This part records a search among 9 films that contain sulfur for an ionisation energy of 6.838 eV, within 0.080 eV. Each candidate was calculated on its own with PBE0@PBE in GPAW. The structures used here had already been relaxed with PBEsol.

For reference, this table shows the band gap of each candidate from earlier calculations.

| candidate | crystal structure | film | band gap (eV) |
|---|---|---|---|
| In2S3(0001) | R-3c | 8.8 Å | 3.40 |
| ZnCdSeS(11-20) | P3m1 | 8.1 Å | 3.69 |
| In2TeS(100) | Pmn2_1 | 8.4 Å | 2.08 |
| Mg2Zn2SeS3(11-20) | P3m1 | 7.9 Å | 4.46 |
| SnPbSeS(11-20) | R3m | 8.4 Å | 2.03 |
| Zn3Hg2S5(11-20) | – | 8 Å, S at the surface | 3.15 |
| Li3PS4(100) | I-42m | 13.9 Å | 4.02 |
| Cs2S3(100) | Cmc2_1 | 11.4 Å | 3.30 |
| HfSO(001) | P2_13 | 11.3 Å | 4.02 |

In my earlier results for films that contain sulfur, those with a larger band gap mostly also have a higher ionisation energy. I used this to guide the choice, but only within films that contain sulfur.

I calculated ZnCdSeS(11-20) first. The result was 7.054 eV.

To bring the value down, I turned to a crystal with a smaller band gap. That was In2S3(0001), at 3.40 eV, which gave 7.843 eV.

With In2S3(0001) the value moved away from the target, which the rule of thumb did not predict. The band gap is not the whole story, and I continued. Since the result was too high, the next candidate needed a smaller band gap. I chose In2TeS(100), with 2.08 eV, and got 6.050 eV.

That is too low, so I moved to a crystal with a larger band gap: Zn3Hg2S5(11-20), at 3.15 eV. It gave 6.910 eV.

That matches the target of 6.838 eV within the tolerance, which makes this crystal the one sought. The search took four runs.